The task is to find the strain along [1-100] under uniaxial stress at which Ta2Nb4C3 (P-3m1) has a uniaxial stress of -2.16 GPa, to within 0.50 GPa. The uniaxial stress is calculated with PBE in VASP 6.6.1. Calculations can only be carried out at the following settings: -1.5, -0.75, +0.75 and +1.5 %.

We start at -1.5 %. The result is -4.56 GPa. The value so far is too low. Since more stretching needs more tensile stress, the next setting to try is +0.75 %, which gives 2.45 GPa. From a straight line through the two latest points, the target should be near -0.73 %. At -0.75 %, the nearest possible setting, we get -2.38 GPa. That result is close enough to -2.16 GPa, and the search stops after three runs.